Among 8 crystals of space group I4mm that contain nitrogen, we seek a maximum atomic spin moment of 2.46 μB, within 0.08 μB. Each trial is one PBEsol calculation in GPAW. Start from density of states near the Fermi level, known for each candidate from earlier calculations.

```
candidate  DOS within 0.2 eV of the Fermi level (states/eV per atom)
HfCrRuN3                                                       0.444
HfTiCrN3                                                       0.357
ZrHfCrN3                                                       0.350
HfVRuN3                                                        0.747
Zr2VCN2                                                        0.564
HfCrAlN3                                                       0.175
TaCrN2                                                         0.616
Hf2VCN2                                                        0.550
```

Earlier results for crystals of space group I4mm that contain nitrogen show that a higher density of states near the Fermi level mostly goes with a smaller maximum atomic spin moment. This guides the choice. Candidate 1 is HfVRuN3, which gives 0.54 μB. This is too low, so a crystal with a lower density of states near the Fermi level comes next: HfTiCrN3, with a density of states near the Fermi level of 0.357 states/eV per atom. It gives 2.13 μB. To bring the value up, we choose a lower density of states near the Fermi level. ZrHfCrN3 has 0.350 states/eV per atom and gives 2.43 μB. This is the one looked for. It agrees with 2.46 μB within the tolerance.